Adjusting thickness of a hydrogen-capped film with (110) faces to set the minimum direct gap of GeSn (zinc blende)

This search determines the thickness of a hydrogen-capped film with (110) faces that brings the minimum direct gap of GeSn (zinc blende) to 1.7 eV, within 0.1 eV. Calculations use LDA and are performed in VASP. Atomic positions and cell parameters were taken from a preceding PBEsol relaxation. Runs are available only at the following settings: 4.3, 6.5, 8.6 and 10.8 Å.

At 8.6 Å, the calculated value is 0.7 eV. The value is too low, and the direction of change is not yet known. A second run at 10.8 Å gives 0.4 eV. Direction wrong. Next run on the opposite side, at 6.5 Å: 1.1 eV. Moving further in the same direction, to 4.3 Å, gives 1.7 eV. The search is terminated: the tolerance is satisfied after four runs.

Each run described above appears below, ordered by time of execution.

\begin{tabular}{lr}
\hline
thickness (Å) & minimum direct gap (eV) \\
\hline
8.6 & 0.7 \\
10.8 & 0.4 \\
6.5 & 1.1 \\
4.3 & 1.7 \\
\hline
\end{tabular}